The question here is which biaxial strain in the (001) plane brings the band gap of KMgF3 (cubic perovskite) to 9.98 eV, within 0.02 eV. I ran PBE0@PBE in GPAW to find it. The geometries come from an earlier relaxation with PBE. The available runs cover 0, +1.2, +2.4 and +3.6 % and nothing in between.

Starting at +3.6 %, I obtain 9.60 eV. My first run used a setting at one end of the available range, and the value came out too low. That left only the settings on one side. I ran +2.4 % next, and it gave 9.73 eV.

By a linear estimate from the last two runs, the target lies near +0.1 %. I run the closest available setting, 0 %, and get 9.99 eV. That is within the tolerance, so I ended the search here after three runs.